### How we set the lattice parameter c of InBN2 (R3m) by changing the pressure

We wanted to find the pressure at which InBN2 (R3m) had a lattice parameter c of 15.4536 Å, give or take 0.0040 Å. For that we ran r2SCAN in VASP. Only the settings 0, 2, 4 and 8 GPa are admissible for the calculations.

At 0 GPa, the starting point, the calculation gave 15.5012 Å. At this point the value was too high. We knew that pressure usually shortens the lattice parameters, so we moved to 2 GPa, which gave 15.4777 Å. Joining the last two results with a straight line pointed to about 4.1 GPa for the target. The run at 4 GPa, the nearest available setting, gave 15.4554 Å. So we had hit the target within the tolerance and stopped.